# Screening crystals of space group R32 for a target mean nearest-neighbour distance

Calculations with rigid-ion Morse, performed in LAMMPS 22 Jul 2025 for one candidate at a time, are used to find which of 10 crystals of space group R32 has a mean nearest-neighbour distance of 1.858 Å to within 0.008 Å. As a basis for the selection, the table lists the previously known mean atomic mass of each candidate.

```
candidate	mean atomic mass (u)
ScAl3O6	22.19
BaSc2SnO6	44.19
BaSc2ZrO6	41.45
BaZrAl2O6	37.85
ZnSiO3	28.29
SrTiAl2O6	28.54
MgGeO3	28.99
Ca6Ti2ZnCoO12	29.66
AlFeO3	26.16
ZnSnO3	46.42
```

Among crystals of space group R32, a higher mean atomic mass has in earlier results mostly gone with a larger mean nearest-neighbour distance, and the selection is guided accordingly.

The first calculation, for Ca6Ti2ZnCoO12, gives 2.064 Å. As the result exceeds the target, the next candidate should have a lower mean atomic mass. AlFeO3, at 26.16 u, is chosen and yields 1.864 Å. It is thus the crystal that was sought, and the search ends here.